To determine at which pressure the change in volume per atom of Si5Ge (P3m1) comes to -1.23 % (within 0.20 %), we performed a series of PBE calculations with VASP 6.6.1. Runs can be carried out only at 1, 2, 3 and 4 GPa, with no intermediate settings.

Starting at 2 GPa, we obtain -2.23 %. The result lies below the target. Because the direction of change is not yet known, a second run at 3 GPa was performed, which gives -3.25 %. According to a linear estimate from the last two runs, the target is reached at about 1.0 GPa. At 1 GPa, the closest available setting, we find -1.15 %. The value is within the tolerance, which ends the search.